## A crystal with a set mean nearest-neighbour distance among crystals of space group Cm that contain sulfur

Target: a mean nearest-neighbour distance of 2.490 Å, within 0.020 Å. Candidates: 13 crystals of space group Cm that contain sulfur. Method: MACE-MPA-0 in MACE, one candidate per run.

The candidates and their known mean atomic masses:

```
candidate    mean atomic mass (u)
La4TeS3O4                   70.28
Sn4Se3S5                    72.67
Ba4Cu2S3O3                  68.38
Cd6SeS5                     76.14
Zn4Hg4Se3S5                 91.32
Mg3SeS2                     36.00
Cd5PbSe4S2                  95.77
ZnCd2Se2S                   80.03
CoNiSnS4                    52.08
CoNiGeS4                    45.50
In4Se2SBr                   91.15
Pb2Sb2Te3S2                122.76
Zn2CdSe2S                   72.20
```

For crystals of space group Cm that contain sulfur, earlier results show mean atomic mass and mean nearest-neighbour distance mostly rising together. A higher mean atomic mass therefore points to a larger mean nearest-neighbour distance. The search starts with CoNiSnS4, which gives 2.264 Å. Too low, so the search moves to a higher mean atomic mass and takes ZnCd2Se2S (80.03 u), which yields 2.482 Å. This crystal fits the target, and no further candidates are needed.